# Finding a target minimum optical phonon frequency among crystals of space group C2 that contain oxygen

Among 10 crystals of space group C2 that contain oxygen, I looked for one with a minimum optical phonon frequency of 106.5 cm⁻¹ to within 3.0 cm⁻¹, running r2SCAN in the unnamed code on one candidate after the other. For each candidate, the bulk modulus from earlier calculations is as follows.

```
candidate  bulk modulus (GPa)
Sn2CO6                     31
Si2GeSnO8                  16
ScAlSi2O7                 182
ScGaSi2O7                 179
Ge2CO6                     81
ScInSi2O7                 171
Si3CO8                     38
Sn3CO8                    128
LuYTa2O8                  169
LaYTa2O8                  150
```

The choice follows a trend seen in earlier results for crystals of space group C2 that contain oxygen: those with a higher bulk modulus mostly have a higher minimum optical phonon frequency as well. The first candidate is Si3CO8, with a minimum optical phonon frequency of 84.1 cm⁻¹. To bring the value up, the next candidate has a higher bulk modulus: Sn3CO8 (128 GPa). The result is 66.8 cm⁻¹. Against the rule of thumb, Sn3CO8 took the value further from the target. Clearly the bulk modulus does not decide everything, and the search continues. To bring the value up, the next candidate has a higher bulk modulus: ScAlSi2O7 (182 GPa). The result is 110.1 cm⁻¹. From the last two results, the linear estimate is a bulk modulus of about 178 GPa. Among those left, ScGaSi2O7 is nearest with 179 GPa. It gives 150.0 cm⁻¹. The value for ScGaSi2O7 went away from the target despite its bulk modulus, so that property alone does not settle it. The search goes on from here. To bring the value down, the next candidate has a lower bulk modulus: LuYTa2O8 (169 GPa). The result is 107.5 cm⁻¹. This is close enough to 106.5 cm⁻¹, and the search ends here after five runs.